The question was at which biaxial strain in the (0001) plane the density of Sb (R-3m) reached 6.325 g/cm³, within 0.008 g/cm³. It was answered with PET-MAD-S 1.6 calculations in UPET. Runs were available for 0, +0.75, +1.5 and +2.25 %, and only for these.

The first run, at 0 %, gave 6.379 g/cm³. +1.5 % was run next and gave 6.304 g/cm³. It lay on the side indicated by physics, since stretching a crystal usually lowers its density and the value so far had been too high. A linear estimate from the last two runs put the target at about +1.08 %. The run was made at +0.75 %, the closest setting available, and gave 6.342 g/cm³. Neither +0.75 % nor +1.5 % gave a result within the tolerance, although the target of 6.325 g/cm³ lay between their results and no available setting lay between them. The closest result was 6.342 g/cm³, for +0.75 %. A straight line between the two results reached the target at about +1.09 %.

The runs described above are listed below in the order in which they were carried out.

| strain (%) | density (g/cm³) |
|---|---|
| 0 | 6.379 |
| 1.5 | 6.304 |
| 0.75 | 6.342 |